# Biaxial strain in the (010) plane as a handle on the mean nearest-neighbour distance of AlCu (P-1)

What we want is the biaxial strain in the (010) plane at which AlCu (P-1) has a mean nearest-neighbour distance of 2.4859 Å, give or take 0.0020 Å. To find it, we run PBEsol calculations in SIESTA 5.4.2. The runs available to us cover 0, +0.8, +1.6 and +2.4 %, and nothing in between.

Our first run is at +0.8 %, and it returns 2.4646 Å. With the value too low, and given that stretching a crystal usually moves its atoms apart, the next setting to try is +1.6 %. It gives 2.4752 Å.

From a linear estimate based on the last two runs, the target should be near +2.41 %, so the next run is at +2.4 %, the nearest available, giving 2.4860 Å. That is within the tolerance, so we stop.